## A worked search: ionisation energy across single layers

Our question: which of 10 single layers has an ionisation energy of 4.988 eV, within 0.100 eV? We calculate the ionisation energy for one candidate at a time, with LDA in PySCF. Before these calculations, each structure was relaxed with PBEsol. The table below lists the band gap for each candidate. These values come from earlier calculations.

```
candidate       band gap (eV)
Ge4TeSe3                0.790
Ge2TeSe                 0.507
Sn2SeS                  0.957
LiBiBr4                 2.502
NbReS4                  1.448
NbReMo2S8               1.239
Bi3Sb3Te2Se3S4          0.665
HgGeBr6                 1.340
GeS                     1.230
Ge8Te4Se3S              0.542
```

For single layers, past results show a trend. When the band gap is larger, the ionisation energy is mostly higher as well. We let this guide the search. Our first calculation is for NbReS4. It gives 5.887 eV. Too high, so the next pick has a smaller band gap. That is Sn2SeS, at 0.957 eV, and it comes out at 4.630 eV. Fit a straight line to the last two points. The target falls at a band gap of roughly 1.097 eV. We pick GeS (1.230 eV), the nearest one left. We get 5.014 eV. We have found the crystal we were looking for. The search is over.